For PbTiO3 (P4mm), the strain along [001] under uniaxial stress required to bring the density to 7.948 g/cm³, within 0.004 g/cm³, was established by a series of PBEsol calculations with GPAW. The available settings are restricted to -1, -0.5, 0, +0.5 and +1 %.

The first calculation, performed at 0 %, yielded 7.968 g/cm³. The value obtained so far was too high. Since stretching a crystal usually lowers its density, the search moved to +0.5 %, which gave 7.946 g/cm³.

This is within the tolerance, and the search was therefore ended. Interpolation between the runs places a value of exactly 7.948 g/cm³ at about +0.455 %.